Candidates from a set of 10 films that contain lead are calculated in turn, with HSE06@PBE in GPAW, until one has an electron affinity within 0.08 eV of 3.29 eV. The geometries come from an earlier relaxation with PBEsol.

Earlier calculations give the band gap for every candidate. The values are as follows.

| candidate | crystal structure | film | band gap (eV) |
|---|---|---|---|
| CaPbTe2(11-20) | – | 9 Å, Te at the surface | 2.0 |
| Pb5TeSe4(100) | C2/m | 18.9 Å | 0.9 |
| PbSO3(010) | P2_1/m | 8.0 Å | 3.7 |
| CdPb3Te4(100) | C2/m | 21.9 Å | 0.9 |
| MgPbSe2(110) | – | 9 Å, Mg at the surface | 1.7 |
| PbF2(010) | Pnma | 5.8 Å | 5.7 |
| PbS(001) | rock salt | 14.8 Å | 1.1 |
| Sn2PbO3(010) | P2_1/m | 7.9 Å | 1.5 |
| Cd2PbS3(100) | Imm2 | 4.2 Å | 3.4 |
| BaPbS2(11-20) | R-3m | 4.3 Å | 3.2 |

Earlier results for films that contain lead show that those with a larger band gap mostly have a smaller electron affinity. This guides the choice.

Starting with BaPbS2(11-20), the result is 1.47 eV. This is too low, so a crystal with a smaller band gap is next: Pb5TeSe4(100), with 0.9 eV. It gives 3.83 eV. A linear estimate places the target at a band gap of about 1.4 eV. Among those not yet calculated, Sn2PbO3(010) comes closest with 1.5 eV. It yields 3.29 eV. The target was 3.29 eV. This crystal meets it within the tolerance, so the search stops here.